### Solution: the share of O replaced by F needed for a given lattice parameter c of SnO2 (Pbcn)

At which share of O replaced by F does the lattice parameter c of SnO2 (Pbcn) reach 5.3071 Å, within 0.0060 Å? Calculations with PBEsol in the unnamed plane-wave code answer this. Runs are possible at 0, 3.12, 6.25 and 12.5 % and at no other setting.

At 0 %, the first calculation gives 5.2482 Å.

Next comes 6.25 %, which gives 5.3076 Å. It is chosen because the first run, made at the extreme setting, gave a value that was too low, so only settings on the opposite side are left to try.

No more runs are needed, since this result is within the tolerance of the target.